The task: find the biaxial strain in the (001) plane at which SrCaSi (Pnma) has a minimum direct gap of 0.464 eV, to within 0.009 eV. Each run is a TPSS calculation in Quantum ESPRESSO. Before these calculations, the structures had been relaxed with a different method, r2SCAN. The choice is limited to -1, 0, +1 and +2 %, the only settings at which runs can be made.

Start with 0 %: the result is 0.488 eV.

The value is too high. With only one run we cannot yet tell which direction lowers it, so a second run follows at +1 %: 0.529 eV.

From the last two runs, a linear estimate puts the target at about -0.6 %. At -1 %, the nearest available setting, the result is 0.445 eV.

No setting hits the target. The neighbours -1 % and 0 % give results on either side of 0.464 eV, but neither is within the tolerance. The closer one is -1 %, with 0.445 eV. A straight line between the two reaches 0.464 eV at about -0.6 %.